# Which of the crystals of space group Cm that contain arsenic has the wanted band gap?

The question here is which of 13 crystals of space group Cm that contain arsenic reaches a band gap of 0.54 eV, give or take 0.05 eV. We calculated the band gap one candidate at a time, using WC in GPAW. We did not relax the structures in this step. They had already been relaxed with PBEsol. The table below lists the mean atomic mass of each candidate, which we already know.

```
candidate      mean atomic mass (u)
Al2Ga3AsP4                    46.20
Al2GaSb2As                    73.69
Al3InAs3N                     54.32
Al3InSbAs3                    67.79
Al3InAs3P                     56.44
AlGaSbAs                      73.35
BaNi2GeAs                     80.45
Ca2Si2As2PBr3                 55.69
In3SbAsP                      95.35
Al2BSb2As                     63.87
GaIn5Sb3As3                  102.82
AlIn4As5                      86.09
Ca2Si2As3Br3                  60.08
```

To pick candidates, we used a trend from earlier results for crystals of space group Cm that contain arsenic. There, a higher mean atomic mass mostly comes with a smaller band gap. The first candidate is Al2Ga3AsP4, and its band gap comes out as 1.35 eV. The value is above the target, so we picked AlGaSbAs, which has a higher mean atomic mass (73.35 u). Its result is 0.57 eV. So this is the crystal we were looking for.